This page records a search for the strain along [1-100] under uniaxial stress that brings the transverse strain of Ta3AlC2 (P6_3/mmc) to 0.747 % (tolerance 0.070 %), using PET-MAD-S 1.6 in UPET. I have -2, -1, +1 and +2 % to choose from when setting up runs, and nothing in between.

At +2 % the result is −0.607 %. The result so far is too low. Since a crystal that is stretched in one direction usually shrinks across it, I moved to +1 %, which gives −0.319 %. A straight line through the last two runs reaches the target at about −2.7 %. The nearest setting available is −2 %, which gives 0.734 %. That is within the tolerance, so the search ends here.